Aim: find which of 12 crystals of space group P3m1 has a band gap of 7.8 eV, within 0.3 eV. The band gap is calculated with PBE0 in VASP 6.6.1, one candidate at a time. The structures used here come from a relaxation with PBEsol. That step came first.

Known mean atomic mass of the candidates:

```
candidate,mean atomic mass (u)
MgHgSe2,95.71
Cd2Pb2SeS3,101.80
Ce2AsN,92.29
In3SbAs2,102.68
CdHgS2,94.28
AlBPN,20.69
Si5Ge6Sn,57.91
CsRbHfF6,56.76
AuSbO2,87.68
ZnCdHgSe3,102.55
YCuTe2,101.91
CsRbTiF6,42.25
```

Guide for the search: in earlier results for crystals of space group P3m1, the band gap is mostly smaller where the mean atomic mass is higher.

The search starts with Si5Ge6Sn. Result: 0.8 eV.

The result is too low. Next is a crystal with a lower mean atomic mass: CsRbTiF6, with 42.25 u. It gives 7.9 eV.

It matches 7.8 eV within the tolerance. The search ends with this crystal.